# Tuning the uniaxial stress of SiC (wurtzite) by strain along [0001] under uniaxial stress

Target: uniaxial stress of SiC (wurtzite) equal to 2.957 GPa, within 0.600 GPa. The strain along [0001] under uniaxial stress needed is found from MACE-MPA-0+D3(BJ) calculations in MACE. Calculations can be carried out at -1, -0.5, +0.5 and +1 % and at no other settings.

The first run is made at -0.5 %. Result: -3.160 GPa. Because more stretching needs more tensile stress, and the value obtained so far is too low, the search was moved to +1 %. This run gave 5.727 GPa. By a straight line through the two latest results, the target lies at about +0.53 %. The run at +0.5 %, nearest to it, gives 2.957 GPa. This is within the tolerance, and the search ends.